Finding the thickness of a film with (110) faces that gives Ti2Ag (I4/mmm) a chosen density of states near the Fermi level

We want to know at which thickness of a film with (110) faces the density of states near the Fermi level of Ti2Ag (I4/mmm) reaches 1.194 states/eV per atom, within 0.010 states/eV per atom. We answer this with LDA calculations in the unnamed code. Runs are available at 4, 8.1, 12.1 and 16.1 Å and at no other settings.

A first calculation at 4 Å returns 1.477 states/eV per atom. With the first run at a limit of the range and its value too high, the remaining choices all lie on one side. The run at 12.1 Å yields 1.347 states/eV per atom. The last step went the right way but not far enough, so the next run is at 16.1 Å, further on. It gives 1.201 states/eV per atom. This is within the tolerance, so the search is complete.